Searching sheets that contain tin for a chosen electron affinity

The question: which of 10 sheets that contain tin has an electron affinity of 4.3 eV, within 0.1 eV? The electron affinity is calculated with r2SCAN+rVV10 in VASP 6.6.1, for one candidate at a time. The calculations used structures already relaxed with a different method, rev-vdW-DF2.

From earlier calculations we have the band gap of all candidates. The table lists them.

```
candidate,form,band gap (eV)
Ge3SnSe4,2 layers,1.120
SnSe,2 layers,1.045
Sn2SeS,2 layers,0.931
Sn2AsBr,2 layers,0.551
HfSnO3,single layer,3.967
GeSnSeS,single layer,0.841
SnBiSbTe4,2 layers,0.564
SnSO4,single layer,4.803
Sn2BiSb3Te8,2 layers,0.501
SnO,2 layers,1.323
```

Among sheets that contain tin, a larger band gap mostly goes with a smaller electron affinity. We use this to choose the next candidate.

We begin with SnO. It gives 3.5 eV.

Too low. The next candidate should have a smaller band gap. We take Sn2AsBr (0.551 eV), which gives 4.7 eV.

The last two results, joined by a straight line, point to a band gap of roughly 0.808 eV. Next: GeSnSeS (0.841 eV), result 4.0 eV.

A straight line through the last two results puts the target at a band gap of about 0.717 eV. Of the candidates left, SnBiSbTe4 comes nearest, at 0.564 eV, and it gave 4.3 eV.

So this crystal is the one sought. We stop here.